## Looking through crystals of space group Pm for a given band gap

Among 9 crystals of space group Pm, I searched for one with a band gap of 1.49 eV, within 0.06 eV. The calculations used PBEsol+D3(BJ) in GPAW, one candidate per run. The crystal structures had been relaxed beforehand with r2SCAN+D3(BJ), a different method from the one used here. The candidates and their known mean atomic mass:

```
candidate	mean atomic mass (u)
Bi4S4I3Cl	115
Bi4S4ICl3	100
Ge4Se7S	73
ZnCd2SnO4	59
Sn2AsPCl2	69
In2SeS	85
Sn4Se7S	88
Sn2TeSe2S	93
CdSn5O6	67
```

I went by a trend seen in earlier results for crystals of space group Pm. Those with a higher mean atomic mass mostly have a larger band gap. In2SeS came first. Its band gap is 0.56 eV. The value is too low. Next came Bi4S4I3Cl, with a higher mean atomic mass of 115 u. That gives 1.57 eV. That is too high. So the next candidate has a lower mean atomic mass: Bi4S4ICl3, at 100 u. It gives 1.53 eV. This is the one. The search among the crystals stops here.